**Tuning the change in volume per atom of Sc2AlInN4 (Pmmm) by pressure**

We search for the pressure that brings the change in volume per atom of Sc2AlInN4 (Pmmm) to -7.23 %, with a tolerance of 0.30 %. Each run uses LDA in CP2K 2026.2. Only the settings 5, 10, 15 and 20 GPa are available for runs.

Starting at 10 GPa gives -4.05 %. This is too high, and one run does not show which way to go. A second run at 5 GPa gives -2.14 %. A straight line through the last two runs reaches the target at about 18.3 GPa. The nearest available setting is 20 GPa, which gives -7.39 %. This falls within the tolerance. The search is complete after three runs.